For Al2GaInO6 (R3), find the pressure that gives a mean nearest-neighbour distance of 1.9228 Å, within 0.0008 Å. Method PBEsol, program VASP 6.6.1. Settings other than 0, 2, 4 and 6 GPa cannot be run.

The first setting, 4 GPa, gives 1.9116 Å. Pressure usually brings the atoms closer together. With the value too low, this points to 0 GPa, which gives 1.9224 Å. The target of 1.9228 Å is met within tolerance, so the search stops here.